The question here is at which strain along [001] under uniaxial stress the density of SrTi2PbO6 (P4/mmm) reaches 6.560 g/cm³, within 0.006 g/cm³. We'll answer it with PBE calculations in Quantum ESPRESSO 7.5. The runs are limited to -3, -2, -1 and 0 %, with nothing in between.

At 0 %, the result is 6.541 g/cm³.

The value so far is too low, and we know that stretching a crystal usually lowers its density. That points us to −1 %, which gives 6.571 g/cm³. So the search ends without a match. The settings −1 % and 0 % sit next to each other and bracket 6.560 g/cm³, yet both miss the tolerance. The best we have is −1 % with 6.571 g/cm³, and interpolating linearly puts the target at roughly −0.6 %.